### A crystal with a set effective hole mass, chosen from crystals of four elements

Which of 9 crystals of four elements has an effective hole mass of 0.333 mₑ, within 0.040 mₑ? The effective hole mass is calculated with LDA in FLEUR MaX-R8.1, one candidate at a time. All structures used here had first been relaxed with PBE.

The following table lists the minimum direct gap of each candidate, taken from earlier calculations.

| candidate | structure | minimum direct gap (eV) |
|---|---|---|
| Na6IBrO2 | P4/mmm | 1.78 |
| MgCd2TeSe2 | P3m1 | 0.43 |
| TlBiTeSe | C2/m | 0.30 |
| LiYSO | P3m1 | 2.34 |
| Mg2PbSe2S | P-3m1 | 1.37 |
| MgPb2Te2Se | P-3m1 | 0.65 |
| MgZnPbS3 | Imm2 | 1.62 |
| LaLuAl2O6 | I-42m | 3.79 |
| Ca4SeCI2 | C2/m | 0.93 |

Since earlier results for crystals of four elements show a larger minimum direct gap mostly going with a larger effective hole mass, the minimum direct gap is used to guide the choice.

1. The first result is that of LiYSO: 0.810 mₑ.
2. This is above the target, and MgZnPbS3 is chosen next for its smaller minimum direct gap of 1.62 eV. It yields 0.319 mₑ.

With this, the search has found the crystal it was looking for after two runs.